# Biaxial strain in the (001) plane as a control parameter for the density of TiN (rock salt)

We want to find the biaxial strain in the (001) plane at which TiN (rock salt) has a density of 5.190 g/cm³, to within 0.010 g/cm³. The calculations are done with revTPSS in VASP 6.6.1. No settings other than 0, +0.75, +1.5 and +2.25 % can be used for a run.

At +0.75 %, the first calculation gives 5.323 g/cm³. Known from physics: stretching a crystal usually lowers its density. With the current value too high, the search moves to +1.5 % and obtains 5.258 g/cm³. A straight line through the last two runs reaches the target at about +2.28 %. The nearest available setting is +2.25 %, which gives 5.194 g/cm³. This lies within the tolerance around the target of 5.190 g/cm³, so the search ends after three runs.